Calculations with r2SCAN in GPAW 26.7.0 were made for one candidate after another, to find among 9 crystals that contain sulfur one with a Fermi velocity of 4.05 ×10⁵ m/s within 0.10 ×10⁵ m/s. The crystal structures had been relaxed beforehand with rev-vdW-DF2. Each candidate was listed with its mean atomic mass, which was known beforehand.

```
candidate        mean atomic mass (u)
Ni2SeS (P4mm)                      57
HgSnS2 (P4mm)                      96
TiSeS (P3m1)                       53
Fe2SeS (P4mm)                      56
WS2 (CdI2 type)                    83
Hg2SeS (Amm2)                     128
Cu2SeS (P4mm)                      60
Co2SeS (P4mm)                      57
TiSiS2 (Pmm2)                      35
```

In earlier results for crystals that contain sulfur, those with a higher mean atomic mass had mostly shown a higher Fermi velocity. The candidates were selected on this basis.

1. The first candidate, TiSeS, gave a Fermi velocity of 3.38 ×10⁵ m/s.
2. The result fell short of the target, and Cu2SeS, whose mean atomic mass was 60 u, was chosen for its higher mean atomic mass. It gave 4.07 ×10⁵ m/s.

With this result, the crystal that had been sought was found after two runs.